Which of 15 crystals that contain zinc has a Debye temperature of 324 K, within 10 K? The Debye temperature is calculated for one candidate at a time with LDA in VASP. Earlier calculations give the volume per atom of every candidate. These values are collected in the following table.

```
candidate,volume per atom (Å³)
MgZn3Se4 (Pm-3m),18.302
ZnTe (wurtzite),27.099
Zn2Si (antifluorite),15.943
ZnS (wurtzite),18.688
ZnCd3Te4 (P-43m),31.516
MgZnTe2 (R3m),29.705
Zn4Te3Se (P-43m),25.688
LiZnP (half-Heusler),14.719
ZnO (zinc blende),11.425
MgZn2CdO4 (Pmm2),12.370
TiZn3 (Cu3Au type),13.835
Zn4TeSe2S (Amm2),22.227
CaZnO2 (P3m1),13.943
ScZnInO4 (R3m),12.232
Mg3ZnO4 (P4/mmm),9.127
```

Among crystals that contain zinc, a larger volume per atom has in earlier results mostly gone together with a lower Debye temperature. The search draws on this tendency.

We begin with ZnTe, which gives 230 K. This is too low, so a crystal with a smaller volume per atom comes next. It is Zn4TeSe2S, with a volume per atom of 22.227 Å³, and it gives 280 K. A linear estimate gives a volume per atom of about 17.940 Å³ for the target. Of the candidates left, MgZn3Se4 lies closest, at 18.302 Å³. It gives 326 K. The tolerance is satisfied. The search ends with this crystal.